### Crystals of three elements screened for a target minimum direct gap

Among 13 crystals of three elements, which one has a minimum direct gap of 1.800 eV, within 0.100 eV? To answer this, we calculate the minimum direct gap with LDA in GPAW, one candidate after another. Earlier calculations give the mean nearest-neighbour distance for every candidate. The following table lists them.

| candidate | mean nearest-neighbour distance (Å) |
|---|---|
| ZnCd2S3 (P3m1) | 2.39 |
| MgCdTe2 (I-42d) | 2.76 |
| Ca2PI (R-3m) | 2.92 |
| AlCuTe2 (I-42d) | 2.54 |
| ZrHf3O8 (P-43m) | 2.07 |
| GaBN2 (P-4m2) | 1.70 |
| LiGaSe2 (I-42d) | 2.42 |
| MgZn3S4 (P3m1) | 2.30 |
| NaSrP (P-62m) | 2.95 |
| LuBSe3 (R-3c) | 2.10 |
| Ga2HgS4 (I-4) | 2.32 |
| Hf2CN4 (P-3m1) | 1.70 |
| Si3GeO8 (R3m) | 1.62 |

Earlier results suggest a rule that holds for crystals of three elements. Where the mean nearest-neighbour distance is larger, the minimum direct gap is mostly smaller. We follow this rule in choosing candidates.

First, ZnCd2S3 is calculated. Its minimum direct gap is 1.103 eV. This is too low. The next candidate should have a smaller mean nearest-neighbour distance. We take LuBSe3, with a mean nearest-neighbour distance of 2.10 Å. It gives 1.805 eV. This crystal meets the requirement, and the search ends.